Using r2SCAN in the unnamed plane-wave code, runs at several settings of pressure are made until the density of Ga3AlAs4 (P-43m) lies within 0.020 g/cm³ of 5.236 g/cm³. The setting must be one of 0, 2, 4 and 6 GPa, as no other runs are possible.

Starting at 0 GPa, the result is 4.881 g/cm³.

Here the value is too low. It is known that pressure raises the density, so 4 GPa is chosen next. The run gives 5.125 g/cm³.

From the last two runs, a linear estimate gives about 5.8 GPa. Of the settings available, 6 GPa is nearest: 5.234 g/cm³.

The search therefore ends here, after three runs, with a result close enough to 5.236 g/cm³.

Listed below, in order of execution, are the runs described so far.

```
pressure (GPa)  density (g/cm³)
0                         4.881
4                         5.125
6                         5.234
```